We calculate the maximum zone-centre phonon frequency without LO shift of 12 crystals of space group Amm2 one by one with PET-MAD-S 1.6 in UPET until one reaches 1089 cm⁻¹ within 20 cm⁻¹. Previous calculations already determine the mean nearest-neighbour distance for every candidate, which the table summarises.

```
candidate    mean nearest-neighbour distance (Å)
NaLiB2F8                                  1.5265
BaLaAuSi3                                 2.6986
SrLaAuSi3                                 2.6747
GeSn4C3                                   2.2525
AlGa3Sb2P2                                2.4693
ZnCu5BiAsP2                               2.4138
SrCdSn2                                   3.1083
PdPtGe                                    2.5198
MgHg3S4                                   2.5138
In3BiAs3P                                 2.6573
Ta2NbCN2                                  2.1022
Zr5Hf5Pt6                                 2.7621
```

The choice follows a trend from earlier results for crystals of space group Amm2: where the mean nearest-neighbour distance is larger, the maximum zone-centre phonon frequency without LO shift is mostly lower. The first candidate is In3BiAs3P, and its maximum zone-centre phonon frequency without LO shift comes out as 273 cm⁻¹. We continue with NaLiB2F8, whose mean nearest-neighbour distance is smaller at 1.5265 Å, because the last result is too low. This yields 1084 cm⁻¹. The value lies within the tolerance, so this is the crystal in question and no further candidates need checking.